Using VASP 6.6.1 with PBEsol, we search for the pressure that brings the lattice parameter c of Mg3ZnCd4Te8 (I-4m2) to 12.621 Å within 0.008 Å. No setting other than 0, 0.5, 1 and 1.5 GPa can be sampled.

A first calculation at 0 GPa returns 12.783 Å. The value obtained so far is too high. It is known that pressure usually shortens the lattice parameters, so the search moves to 1 GPa and obtains 12.673 Å. Linear estimation from the two latest runs gives about 1.47 GPa. The nearest available setting is 1.5 GPa, which returns 12.620 Å. The search is complete after three runs, since this value matches the target within the tolerance.